**Matching a desired Young's modulus within a set of crystals of space group P4/mmm**

The question here is which of 13 crystals of space group P4/mmm has a Young's modulus of 99.01 GPa, within 5.00 GPa. The Young's modulus is calculated one candidate at a time with MACE-MPA-0 in MACE 0.3.16.

The table below gives the mean nearest-neighbour distance of the candidates, as obtained in earlier calculations.

| candidate | mean nearest-neighbour distance (Å) |
|---|---|
| Al2Co | 2.4349 |
| Sr2InPO6 | 2.0366 |
| AgPd | 2.8613 |
| Ge2TeSe | 2.9175 |
| Mg5ZnSe6 | 2.7266 |
| Al4CoPtRh2 | 2.5626 |
| LuTiSO2 | 2.1798 |
| ZnAlNi6C2 | 2.0315 |
| Mg5ZnO6 | 2.1236 |
| MnCuHg2 | 2.8348 |
| FePt6Si | 2.7582 |
| Mg5ZnS6 | 2.5898 |
| AlGaFe2 | 2.4988 |

In earlier results for crystals of space group P4/mmm, crystals with a larger mean nearest-neighbour distance were mostly found to have a lower Young's modulus. This is taken into account when selecting the next candidate. A first calculation, for Al4CoPtRh2, yields 195.56 GPa. That is above the target, so we choose Ge2TeSe, whose mean nearest-neighbour distance of 2.9175 Å is larger. It gives 80.86 GPa. From a linear estimate through the last two results, the target lies near a mean nearest-neighbour distance of 2.8613 Å. The closest remaining candidate is AgPd, at 2.8613 Å, which gives 99.38 GPa. The search is complete after three runs, with this crystal as the result.